Searching crystals that contain thorium for a given maximum zone-centre phonon frequency without LO shift

Using MACE-MPA-0 in MACE, we go through 13 crystals that contain thorium one at a time, looking for a maximum zone-centre phonon frequency without LO shift of 676 cm⁻¹ within 30 cm⁻¹.

We start from known values. Earlier calculations give the following volumes per atom:

```
candidate  structure  volume per atom (Å³)
ThBaTe4         C2/m                 36.06
ThGa2C          R-3m                 18.93
ThB2C           R-3m                 12.53
ThZr2O6         C2/m                 15.20
ThZnIr         P-62m                 20.50
ThCr2Ge2      I4/mmm                 18.35
Th2Au3Pd       P-6m2                 22.68
ThAl2         P6/mmm                 23.28
Th2Au3Pt       P-6m2                 22.73
ThAu2         P6/mmm                 22.99
Th2BiIO2        P4mm                 22.52
ThS        rock salt                 23.44
ThP2          P4/nmm                 21.58
```

Earlier results for crystals that contain thorium show that those with a larger volume per atom mostly have a lower maximum zone-centre phonon frequency without LO shift. We use this to guide the choice.

We begin with ThCr2Ge2, which gives 251 cm⁻¹. Too low, so we move to a smaller volume per atom and try ThB2C (12.53 Å³), which gives 1302 cm⁻¹. By a linear estimate, the target should sit at a volume per atom near 16.00 Å³. So we try ThZr2O6, whose volume per atom of 15.20 Å³ is closest, and obtain 667 cm⁻¹. That is within the tolerance, so the search is over.